# Finding the biaxial strain in the (100) plane that gives ScAlGa2O6 (Cm) a target volume per atom

This section finds the biaxial strain in the (100) plane that gives ScAlGa2O6 (Cm) a volume per atom of 10.615 Å³. The tolerance is 0.020 Å³. PBE calculations in VASP are used. Only the settings -1.5, -0.75, 0, +0.75 and +1.5 % can be used.

We start at 0 %. The result is 10.769 Å³. So far the value is too high. We know that stretching a crystal usually gives it more volume. The search therefore moves to -0.75 % and obtains 10.685 Å³. From a straight line through the last two points, the target lies at about -1.38 %. The run at -1.5 % gives 10.613 Å³. The result meets the target of 10.615 Å³ within the tolerance. The search ends after three runs.